### Which pressure gives Pt (fcc) the Fermi velocity we want

The question is at which pressure the Fermi velocity of Pt (fcc) reaches 4.348 ×10⁵ m/s, within 0.020 ×10⁵ m/s. I answered it with r2SCAN calculations in VASP 6.6.1. At the moment the only settings I can compute are 0, 4, 8 and 16 GPa.

I started at 8 GPa. That gives 4.439 ×10⁵ m/s. That lies above the target. A second run at 0 GPa was needed to find the direction. It gives 4.269 ×10⁵ m/s.

The linear estimate from the last two runs is about 3.7 GPa. I used 4 GPa, the closest setting, and got 4.356 ×10⁵ m/s. That is close enough to the target of 4.348 ×10⁵ m/s, and I stopped there.